Here we search for the biaxial strain in the (0001) plane that gives Si3SnC4 (P3m1) a minimum direct gap of 2.68 eV, within 0.02 eV. Each run is a calculation with GFN1-xTB in tblite 0.8.0. We can only run the calculations at the following settings: -3, -1.5, 0, +1.5 and +3 %. Values in between are not available.

The first run, at 0 %, gives 2.52 eV. Since the value is too low and we do not yet know which way to go, we add a run at +3 %, which gives 2.68 eV. That is close enough to the target of 2.68 eV, so the search stops here after two runs.